I looked for the strain along [010] under uniaxial stress at which MnFeNi3Pd3 (Pmmm) has a volume per atom of 12.63 Å³, allowing 0.01 Å³ either way, and used PBEsol in the unnamed code for every run. The settings are limited to 0, +0.8, +1.6 and +2.4 %, so any run has to use one of them.

I began with a run at 0 % and got 12.53 Å³. The current value is too low. Stretching a crystal usually gives it more volume, so I chose +1.6 % as the next setting. It gave 12.59 Å³. Following a straight line through the last two runs leads to about +2.67 %. The nearest available setting, +2.4 %, gave 12.63 Å³. Since this lies within the tolerance, no further runs were needed. The search took three runs in total.